# Results of the band gap search over crystals that contain arsenic

To find which of 10 crystals that contain arsenic reaches a band gap of 0.817 eV (within 0.050 eV), I calculated candidates one after the other using PBEsol in CP2K. For the geometries, I used structures relaxed with PBE. Below is the mean atomic mass of each candidate, which was known beforehand.

| candidate | structure | mean atomic mass (u) |
|---|---|---|
| Al2AsP | P2_13 | 40.0 |
| TiAs | P6_3/mmc | 61.4 |
| CaV2As2 | P-3m1 | 58.4 |
| Mg6BiSbAs2 | Ama2 | 62.6 |
| K4Na2Al2AsP3 | Cm | 35.3 |
| Cd2Pt10AsP | I4/mmm | 163.0 |
| CdHgAsCl | R3m | 105.8 |
| PbAs2O6 | P-31m | 50.3 |
| Ga5Sb2As3 | R3m | 81.7 |
| Al3In3As2P4 | Cm | 58.3 |

Earlier results for crystals that contain arsenic show that those with a higher mean atomic mass mostly have a smaller band gap, so I used that to guide the choice. Starting with CaV2As2, I got a band gap of 0.000 eV. The value was below the target. Going to a lower mean atomic mass meant K4Na2Al2AsP3, at 35.3 u, which gave 1.252 eV. A straight line through the last two results puts the target at a mean atomic mass of about 43.3 u. Of the candidates left, Al2AsP comes nearest (40.0 u), and it gave 0.635 eV. Unfortunately, the search ended without finding it. What the results and the search rule point to is a mean atomic mass between 35.3 u and 40.0 u, and there is no untested candidate left in that range. The closest value was that of Al2AsP, at 0.635 eV.